## Mean nearest-neighbour distance of ZrWN2 (P-6) as a function of share of Zr replaced by Hf

Problem: at which share of Zr replaced by Hf does the mean nearest-neighbour distance of ZrWN2 (P-6) reach 2.1057 Å, within 0.0004 Å? Calculations with PBEsol in VASP 6.6.1 answer this. Admissible settings: 0, 33.3, 66.7 and 100 %. No intermediate values can be computed.

The first run, at 66.7 %, gives 2.1092 Å. Too high. To find the direction, a second run follows at 0 %, with the result 2.1143 Å.

Wrong direction. The next run, at 100 % on the other side, gives 2.1055 Å. This meets the target 2.1057 Å within the tolerance. The search ends, having taken three runs. Interpolation between the runs gives about 98.2 % for exactly 2.1057 Å.

The table below collects every run described so far, in the sequence in which they were performed.

| share replaced (%) | mean nearest-neighbour distance (Å) |
|---|---|
| 66.7 | 2.1092 |
| 0 | 2.1143 |
| 100 | 2.1055 |